At what biaxial strain in its plane does Nb2Mo2Se3S5 (single layer) reach a mean nearest-neighbour distance of 2.475 Å, within 0.001 Å? I addressed this with a series of PBE calculations in VASP. Calculations can be carried out only at the following settings: 0, +1, +2 and +3 %.

I began at 0 % and obtained 2.463 Å. It is known that stretching a crystal usually moves its atoms apart. As my value so far was too low, I moved to +2 %, where the calculation gave 2.475 Å. This is close enough to 2.475 Å to fall within the tolerance, so no further runs were needed.